**Searching crystals that contain tin for a wanted elastic constant C11**

Suppose we want a crystal with an elastic constant C11 of 103.80 GPa, give or take 5.00 GPa, among 8 crystals that contain tin. We calculate the elastic constant C11 of the candidates one by one with RPBE, using SIESTA 5.4.2.

Before starting, it helps to look at the mean nearest-neighbour distance of the candidates, which earlier calculations have already provided.

\begin{tabular}{lrr}
\hline
candidate & structure & mean nearest-neighbour distance (Å) \\
\hline
SiGe2Sn & P-4m2 & 2.5581 \\
NbGe2Sn & P-4m2 & 2.6310 \\
Ge2SnPb & P-4m2 & 2.7760 \\
MgSnAs2 & R3m & 2.6577 \\
ZrGe2Sn & P-4m2 & 2.7211 \\
ZrSnO3 & cubic perovskite & 2.2741 \\
SnC & zinc blende & 2.2321 \\
GeSn & zinc blende & 2.7381 \\
\hline
\end{tabular}

For crystals that contain tin, earlier results show that the mean nearest-neighbour distance and the elastic constant C11 mostly move in opposite directions, so that a larger mean nearest-neighbour distance goes with a lower elastic constant C11. We used this trend to pick the next candidate.

We start with Ge2SnPb. Its elastic constant C11 is 67.42 GPa.

That is too low. The next candidate should have a smaller mean nearest-neighbour distance, so we choose MgSnAs2, with 2.6577 Å, and obtain 71.59 GPa.

The result is below the target. Following the rule of thumb, we turn to a smaller mean nearest-neighbour distance and try NbGe2Sn (2.6310 Å), which gives 59.18 GPa.

With NbGe2Sn, the value went the wrong way, contrary to what the rule of thumb suggests. Evidently the mean nearest-neighbour distance alone does not decide the outcome. We carry on. We need to bring the value up, so the next crystal should have a smaller mean nearest-neighbour distance. We pick SiGe2Sn (2.5581 Å) and get 104.08 GPa.

This is the crystal we were looking for, so the search ends here after four runs.